The question here is which of 9 crystals of space group Pm that contain selenium reaches a mean nearest-neighbour distance of 2.694 Å, within 0.010 Å. Candidates are calculated one after the other with PBEsol, using Quantum ESPRESSO.

Each candidate's mean atomic mass was available from the start and is listed below.

| candidate | mean atomic mass (u) |
|---|---|
| CdHg3Te2Se2 | 140.92 |
| ZnCd3Se4 | 89.81 |
| Al4TeSeS2 | 47.33 |
| Hg4TeSe2S | 140.00 |
| MgZn8CdSe10 | 72.47 |
| Cd3HgTe2Se2 | 118.87 |
| Zn3CdSeS3 | 60.46 |
| Pb2SeSO6 | 62.14 |
| Cd3HgSe4 | 106.71 |

Earlier results for crystals of space group Pm that contain selenium show that those with a higher mean atomic mass mostly have a larger mean nearest-neighbour distance. This guides the choice of candidates. The first candidate is Hg4TeSe2S, and its mean nearest-neighbour distance comes out as 2.618 Å. That is below the target. The next candidate therefore has a higher mean atomic mass: CdHg3Te2Se2, at 140.92 u, which gives 2.694 Å. This crystal fits the search, and no further candidates are needed.